The target is a minimum direct gap of 1.95 eV, within 0.10 eV. There are 12 crystals of space group R3m to choose from. Candidates are calculated one by one, using r2SCAN in VASP. We start from known values. Earlier calculations give the mean nearest-neighbour distance of all candidates, listed here.

| candidate | mean nearest-neighbour distance (Å) |
|---|---|
| Sc2Al3In2N7 | 2.156 |
| Zn4CdSe2S3 | 2.383 |
| TlGeI3 | 2.891 |
| Zn2TeS | 2.416 |
| Sc3In2N5 | 2.121 |
| Ga3In4As6P | 2.514 |
| Cd7Te5Se2 | 2.760 |
| Al4Ga3As6N | 2.340 |
| NaSeCN | 1.687 |
| ZrTiPb2O6 | 2.061 |
| Mg2AsI | 2.604 |
| Zn4GeO5 | 1.986 |

Among crystals of space group R3m, a larger mean nearest-neighbour distance mostly goes with a smaller minimum direct gap. Earlier results show this. We use it to pick the next candidate. First comes Al4Ga3As6N. Its result is 0.28 eV. That is too low. So the next crystal should have a smaller mean nearest-neighbour distance. The choice is NaSeCN, with a mean nearest-neighbour distance of 1.687 Å. It gives 3.84 eV. A linear estimate points to a mean nearest-neighbour distance of roughly 2.034 Å. Of the remaining crystals, ZrTiPb2O6 is closest, with 2.061 Å. The calculation gives 3.16 eV. This lies above the target. A larger mean nearest-neighbour distance should help. Sc2Al3In2N7 is taken next, with a mean nearest-neighbour distance of 2.156 Å. The result is 1.96 eV. The search ends with Sc2Al3In2N7. Its value of 1.96 eV meets the target.